Which of 12 crystals of space group P3m1 has an effective hole mass of 0.405 mₑ, within 0.020 mₑ? Candidates are calculated one at a time with PBE in the unnamed plane-wave code. From earlier runs, the band gap of each candidate is as follows.

| candidate | band gap (eV) |
|---|---|
| Mg3Te2Se | 1.8 |
| CdPbS2 | 1.3 |
| Y2Al3BN6 | 2.0 |
| AlGa3In2N6 | 0.5 |
| ScAl2InN4 | 1.6 |
| HgPbS2 | 0.6 |
| ZnPbS2 | 0.9 |
| Mg2ZnCd3Se5S | 0.9 |
| Al3GaIn2P6 | 1.1 |
| CaTiSeO2 | 0.7 |
| GaBP2 | 0.4 |
| Mg3Cd3Se5S | 1.1 |

Previous data on crystals of space group P3m1 link a larger band gap to a larger effective hole mass in most cases, and that steers which candidate comes next. For HgPbS2, the first candidate, the calculated effective hole mass is 0.727 mₑ. Too high. Next is GaBP2, which has a smaller band gap (0.4 eV), giving 0.320 mₑ. The two most recent results, joined by a straight line, point to a band gap of roughly 0.4 eV. AlGa3In2N6, with 0.5 eV, is the nearest remaining candidate, and its calculation gave 0.403 mₑ. That matches the target within tolerance, and the search ends with this crystal.